For YNiSb (half-Heusler), the share of Ni replaced by Pt is to be found at which the Young's modulus equals 140 GPa to within 1 GPa. The question is answered by calculations with r2SCAN+rVV10, using the unnamed code. No settings other than 0, 25, 50, 75 and 100 % were considered in the calculations.

The search is started at 75 %, where 143 GPa is obtained. The result lies above the target. To find the direction, a second run is performed at 25 %, which yields 151 GPa. The target is estimated at about 94 % by a straight line through the two latest runs. The nearest setting that can be used is 100 %, and it gives 140 GPa. The target 140 GPa is thereby reached within the tolerance, and no further runs were made.